The pressure is sought at which the mean nearest-neighbour distance of PbZrO3 (cubic perovskite) reaches 2.266 Å, within 0.002 Å. This is answered by calculations with PBE in Quantum ESPRESSO 7.5. Calculations can be carried out at 0, 2, 4, 6 and 8 GPa, and at no other settings.

The search is started at 4 GPa. The result is 2.247 Å. The present value is too low. The side to search is set by a known relation: pressure usually brings the atoms closer together. Accordingly 2 GPa is used. It yields 2.256 Å. From a linear estimate, the target is expected near -0.2 GPa. So 0 GPa is used, as the closest setting. The result is 2.266 Å. With this, the tolerance is met after three runs. No further runs are made.